**Finding the share of Ti replaced by Nb that gives Ti2Rh (I4/mmm) the wanted lattice parameter a**

Which share of Ti replaced by Nb gives Ti2Rh (I4/mmm) a lattice parameter a of 3.0568 Å, within 0.0010 Å? Calculations with r2SCAN in the unnamed code settle this. The workflow accepts only 0, 2.78, 5.56 and 10 % as settings, so the answer has to come from this list.

We start at 10 % and get 3.0590 Å.

Our first run sits at an extreme setting, and its value comes out too high. Only settings on one side remain, so we try 5.56 % next, which gives 3.0537 Å.

Between 5.56 % and 10 % there is no further setting to try, and neither result falls within the tolerance of the target. The best we have is 10 %, which gives 3.0590 Å. Interpolating linearly, 3.0568 Å would lie at about 8.2 %.